The goal is a lattice parameter b of 12.0524 Å for BiSbTe2O2 (Cmmm), within 0.0300 Å. We change the pressure and calculate the lattice parameter b with optB88-vdW, using CP2K. You can run the calculation at 0, 1.5, 3, 4.5 and 6 GPa, but at no other setting.

At 0 GPa, the first run gives 12.2211 Å. The value so far is too high. Since pressure usually shortens the lattice parameters, we move to 3 GPa. It gives 11.9276 Å. We draw a straight line through the last two results. It meets the target at about 1.7 GPa. We run at 1.5 GPa, the closest setting we have, and get 12.0622 Å. This is within the tolerance, so the search ends.

The following table gives each run from the steps above, in the order they were made.

```
pressure (GPa)    b (Å)
0               12.2211
3               11.9276
1.5             12.0622
```